The question was at which biaxial strain in the (10-10) plane the volume per atom of Ga2InBi3 (P3m1) would come to 36.7 Å³, with a tolerance of 0.1 Å³. Calculations with PBE in VASP 6.6.1 were used to answer it. Runs were limited to 0, +0.75, +1.5 and +2.25 %, and the answer was sought among these settings only.

At 0 %, the first calculation gave 35.8 Å³. Because stretching a crystal usually gives it more volume, a value that was too low pointed towards +0.75 %. The run at +0.75 % gave 36.1 Å³. A straight line through the last two runs reached the target at about +2.25 %. The nearest available setting was +2.25 %, which gave 36.8 Å³. The value fell within the tolerance around the target of 36.7 Å³, which ended the search.